## Identification of a crystal with a given effective electron mass from among crystals of space group Imm2

Using PBE in VASP, the effective electron mass is calculated for one candidate after another, in order to find which of 9 crystals of space group Imm2 reaches 0.324 mₑ within 0.030 mₑ. The table below lists the band gap of each candidate, as obtained in earlier calculations.

```
candidate    band gap (eV)
BaCaSn2O6             1.44
Na2LiN3O6             2.24
YGaInN3               0.52
Na2Bi2SO3             1.56
Si2GeSnO8             2.22
Cd3TeSeS              0.44
LuAlGaN3              1.69
Mg7Te2Se2S3           1.86
BaSrTi2O6             2.17
```

Earlier results for crystals of space group Imm2 show that those with a larger band gap mostly have a larger effective electron mass. This guides the choice of candidates. Starting with Na2LiN3O6, the calculated effective electron mass is 4.443 mₑ. The value is too high. Taking Cd3TeSeS next, whose band gap is 0.44 eV and thus smaller, gives 0.059 mₑ. A straight line through the last two results puts the target at a band gap of about 0.55 eV. Of the crystals left, YGaInN3 comes nearest, with 0.52 eV. It gives 0.084 mₑ. To raise the result, the search moves to a larger band gap: BaCaSn2O6, with 1.44 eV, gives 0.328 mₑ. As this agrees with the target value of 0.324 mₑ within the tolerance, this crystal is the one sought.